A search over biaxial strain in the (100) plane for a target mean nearest-neighbour distance of Zn2SiGeN4 (P2_1)

This section searches for the biaxial strain in the (100) plane that brings the mean nearest-neighbour distance of Zn2SiGeN4 (P2_1) to 1.885 Å, within 0.001 Å. All runs use PET-OMat-S in UPET. The calculations are possible at 0, +1.5, +3 and +4.5 % and at no other setting.

The search starts at 0 %, where the result is 1.857 Å.

The current value is too low, and stretching a crystal usually moves its atoms apart. The next setting is therefore +1.5 %. It returns 1.867 Å.

We fit a straight line to the last two runs and find the target at roughly +4.2 %. Running at +4.5 %, the nearest available setting, gives 1.885 Å.

The result falls within the tolerance, so no further run is needed.